Among 16 crystals that contain bismuth, we look for a formation energy of −0.7342 eV/atom with a tolerance of 0.1000 eV/atom. The formation energy of each candidate is calculated with MACE-MPA-0 in MACE, one at a time. Earlier calculations give the mean nearest-neighbour distance of each candidate, as listed below.

```
candidate           mean nearest-neighbour distance (Å)
GaBiN2 (R-3m)                                      2.30
TiAl2BiO6 (R3)                                     1.96
LiReBiSb (I4/mmm)                                  2.89
TiAlRuBiO6 (R3)                                    1.98
Ce2BiO2 (I4/mmm)                                   2.58
LaPb2Bi (P4/mmm)                                   3.46
AlGa2InBi3As (Cm)                                  2.66
Ca3BiAs2P (P-6m2)                                  2.80
Al2Ga2Bi2S9 (Pbam)                                 2.35
Bi3As5Te6 (Pm)                                     2.83
NaPtRhBi (F-43m)                                   2.88
LaGa2BiO6 (P-3m1)                                  2.03
Bi2O5 (Cmmm)                                       2.15
AuPdBi8 (C222)                                     2.97
LuGa2BiO6 (P4/mmm)                                 2.07
BiSb6As (R3m)                                      2.87
```

Earlier results for crystals that contain bismuth show that those with a larger mean nearest-neighbour distance mostly have a higher formation energy. This rule guides the choice of the next candidate. First, AuPdBi8 is calculated. The result is a formation energy of −0.0740 eV/atom. The result is above the target. The next choice is a crystal with a smaller mean nearest-neighbour distance: AlGa2InBi3As, at 2.66 Å. It gives −0.0272 eV/atom. The result for AlGa2InBi3As moved away from the target, against the rule of thumb. So the mean nearest-neighbour distance does not decide everything. The search continues. To lower the result, we choose a smaller mean nearest-neighbour distance. The candidate Al2Ga2Bi2S9 (2.35 Å) gives −0.6027 eV/atom. Linear estimate from the last two results: mean nearest-neighbour distance about 2.28 Å. The nearest remaining candidate, GaBiN2 at 2.30 Å, gives 0.4853 eV/atom. GaBiN2 gives a result further from the target, although the rule of thumb suggested otherwise. Other factors besides the mean nearest-neighbour distance play a role. The search continues. To lower the result, we choose a smaller mean nearest-neighbour distance. The candidate TiAl2BiO6 (1.96 Å) gives −2.5438 eV/atom. Linear estimate: a mean nearest-neighbour distance of about 2.16 Å. Nearest candidate left: Bi2O5, with 2.15 Å. Result: −0.7451 eV/atom. The result lies within the tolerance around the target, which makes this crystal the answer to the search.